For SiC (wurtzite), we search for the thickness of a hydrogen-capped film with (10-10) faces that yields a band gap of 2.69 eV, allowing a deviation of 0.04 eV. Each trial is a calculation with RPBE in GPAW. The structures used here were not relaxed with the same method but had been relaxed beforehand with PBE. In answering it, we can draw only on calculations at 5.4, 8, 10.7 and 13.4 Å, the settings at which runs are possible.

The first run, at 5.4 Å, gives 3.49 eV. An extreme setting was used for the first run, and the value it produced is too high. This leaves settings on one side only, and the natural next step is 8 Å. That run gives 3.03 eV.

The direction was correct but the step not large enough, so we continue to 10.7 Å, which gives 2.80 eV. That step was in the right direction but too small, and a run further along at 13.4 Å yields 2.67 eV. With this result inside the tolerance, the search stops, having taken four runs in total.